The lattice parameter a of AlGa2InO6 (Cm) depends on the pressure. We look for the setting that gives 11.099 Å, within 0.020 Å. Each run uses PBE in VASP. The runs exist for 0, 3, 6, 9 and 12 GPa, and for no other settings.

We start at 0 GPa. The result is 12.522 Å. Here pressure usually shortens the lattice parameters. Our result is too high, so 3 GPa is the sensible next step. It yields 12.298 Å. We are closer but not there. So we continue to 6 GPa and get 11.097 Å. At 6 GPa we get 11.097 Å. That meets the target, after three runs in total.